## A worked search through indium-doped crystals for a given change in volume per atom

Among 9 indium-doped crystals, the one with a change in volume per atom of 1.43 % is to be found, to within 0.09 %. The candidates are calculated one at a time in the unnamed plane-wave code with HSE06. From earlier calculations, the distance to the site's neighbours is already available for every candidate. These values are shown below.

| candidate | crystal structure | defect | mean distance to neighbours (Å) |
|---|---|---|---|
| La2Zn2SbAsO2 | P4mm | In-doped, cell of 32 atoms | 2.922 |
| ScVO4 | I4_1/a | In-doped, cell of 24 atoms | 2.083 |
| AgAu3 | I4/mmm | In-doped, cell of 32 atoms | 2.939 |
| TaGe2 | P6_222 | In-doped, cell of 27 atoms | 2.848 |
| TiAl5Ru6 | Cmmm | In-doped, cell of 36 atoms | 2.656 |
| GeSe2 | I-42d | In-doped, cell of 48 atoms | 2.585 |
| Zn3N2 | Ia-3 | In-doped, cell of 40 atoms | 2.182 |
| BaLa2PdO5 | P4/mbm | In-doped, cell of 36 atoms | 2.039 |
| ZnHgSn2Sb4 | I-4 | In-doped, cell of 32 atoms | 2.820 |

In earlier results for indium-doped crystals, crystals with a larger distance to the site's neighbours mostly showed a smaller change in volume per atom. Candidates are therefore picked with this trend in mind.

The first candidate is In-doped AgAu3, for which a change in volume per atom of 0.64 % is obtained. The result lies below the target. For this reason In-doped ZnHgSn2Sb4 is taken next, as its distance to the site's neighbours is smaller (2.820 Å). A value of -0.54 % is obtained. The rule of thumb does not hold for In-doped ZnHgSn2Sb4: its result has moved away from the target. Other factors besides distance to the site's neighbours must play a part, and the search is continued. A smaller distance to the site's neighbours should bring the value up, so In-doped TiAl5Ru6 is chosen, with 2.656 Å. Its result is 1.37 %. This result lies within the tolerance, and the search among the crystals is stopped here after three runs.